Which of the crystals that contain germanium has the wanted quasiparticle mass enhancement

Among 11 crystals that contain germanium, a crystal with a quasiparticle mass enhancement of 1.138, within 0.030, is sought. Each quasiparticle mass enhancement comes from a PBEsol+DMFT calculation in w2dynamics 1.1.5 on the bands of Quantum ESPRESSO 7.5, done one candidate after another. Relaxation of the structures had been done with r2SCAN in advance. DMFT describes the paramagnet at 600 K. Each candidate's maximum lasting d-shell moment, known from earlier calculations, is given in the following table.

```
candidate  structure  max. lasting moment of a d shell (μB)
VGe2          I4/mmm                                    0.2
NiSiGe        P4/mmm                                    0.0
ZrTiGe         P-62m                                    0.1
Co2SiGe3       Pn-3m                                    0.1
CoGe           P2_13                                    0.1
FeGePb          Ima2                                    1.8
CoPtSiGe      Pmc2_1                                    0.1
TiTaSi3Ge         C2                                    0.1
PdGe            Pnma                                    0.0
TiCo2Ge      Heusler                                    0.5
Ni5GeAs       P4/mmm                                    0.1
```

Earlier results for crystals that contain germanium show that those with a larger maximum lasting d-shell moment mostly have a larger quasiparticle mass enhancement, and this guides the choice.

1. For the first candidate, VGe2, the result is 1.252.
2. Since the result is too high, ZrTiGe is chosen for its smaller maximum lasting d-shell moment (0.1 μB). It gives 1.118.

With the target of 1.138 met within the tolerance, this crystal is the one that was looked for.